## HfV2O7 (Pa-3): adjusting biaxial strain in the (111) plane to reach a set density

Goal: a density of 3.55 g/cm³ (within 0.01 g/cm³) for HfV2O7 (Pa-3), reached by changing the biaxial strain in the (111) plane. Calculations were done with PET-OMat-S in UPET 0.3.1. Calculations could be set up at 0, +0.8, +1.6 and +2.4 % and at no other settings.

We started at +2.4 %, which gave 3.52 g/cm³. Because stretching a crystal usually lowers its density and the last result was too low, the next setting followed directly: +1.6 %. Its run gave 3.55 g/cm³. That result met the target of 3.55 g/cm³, and no further runs were made.